Our goal is an effective hole mass of 0.43 mₑ, within 0.02 mₑ, among 11 crystals that contain aluminium. We compute the effective hole mass of one candidate after another with LDA in SIESTA 5.4.2. PBEsol supplies the relaxed structures on which these calculations rest. The table lists the band gap of every candidate, taken from earlier calculations.

| candidate | band gap (eV) |
|---|---|
| Al3Ga3In2N8 (Pm) | 1.61 |
| AlGa2BN4 (Cm) | 3.02 |
| Al3Ga2As4P (I-4m2) | 1.17 |
| Al2In2SbAsP2 (Pm) | 0.36 |
| ZnAl2Te4 (I-4) | 1.65 |
| AlBP2 (P-4m2) | 0.55 |
| Sc2AlInN4 (P2/m) | 0.83 |
| YAl2GaN4 (P2/m) | 0.63 |
| Sc2AlGa3PN5 (P3) | 2.23 |
| YAlN2 (P3m1) | 1.87 |
| Al3InSb2P2 (Fmm2) | 0.47 |

For crystals that contain aluminium, earlier results link a larger band gap to a larger effective hole mass in most cases. We let this steer the search.

1. First we calculate YAlN2, which gives an effective hole mass of 1.80 mₑ.
2. The value is too high. Next comes Al2In2SbAsP2, whose band gap of 0.36 eV is smaller, and it gives 0.13 mₑ.
3. Joining the last two results with a straight line, we expect the target near a band gap of 0.63 eV. The nearest candidate left is YAl2GaN4, with 0.63 eV. It yields 0.41 mₑ.

So this is the crystal we want. The search takes three runs in total.